This search looks for the pressure that brings the mean nearest-neighbour distance of Sr2ZrRuO6 (P4/mmm) to 2.147 Å within 0.001 Å, using VASP with PBE. Calculations are possible at 0, 2, 4 and 8 GPa, and at no other settings.

The first run, at 4 GPa, gives 2.160 Å.

Running 8 GPa next gives 2.147 Å. This setting was chosen because the value was too high and pressure usually brings the atoms closer together.

The result falls within the tolerance, which completes the search.